# Target change in volume per atom for NiAgAsBr (R3m): search over pressure

The pressure is sought at which NiAgAsBr (R3m) has a change in volume per atom of -6.641 %, to within 0.300 %. The change in volume per atom is calculated with PBE using VASP. Runs can be performed at 1.5, 3, 4.5 and 6 GPa, and at no other setting.

The first run, at 3 GPa, gives -4.739 %.

The result exceeds the target. To establish the direction, a second run is made at 1.5 GPa. It gives -2.529 %.

The linear estimate from the last two runs is about 4.3 GPa. The run is made at 4.5 GPa, the nearest available setting, and gives -6.698 %.

This meets the target within the tolerance. In total, three runs were needed.